This workflow looks for the thickness of a film with (001) faces that brings the band gap of Li2O (Pnma) to 1.941 eV, with a tolerance of 0.020 eV. The calculations use EV93 in VASP. The crystal structures used here were relaxed beforehand with HSE06. No run can be made at settings other than 5.8, 8.7, 11.7 and 14.6 Å.

A first run is made at 8.7 Å. It gives 2.203 eV. The result lies above the target. With only one run, the direction is not yet known, so the next run is placed at 11.7 Å. It gives 2.272 eV. The result moved away from the target. The search therefore turns to the other side, at 5.8 Å, which gives 1.954 eV. The search is complete after three runs, because this value is within the tolerance.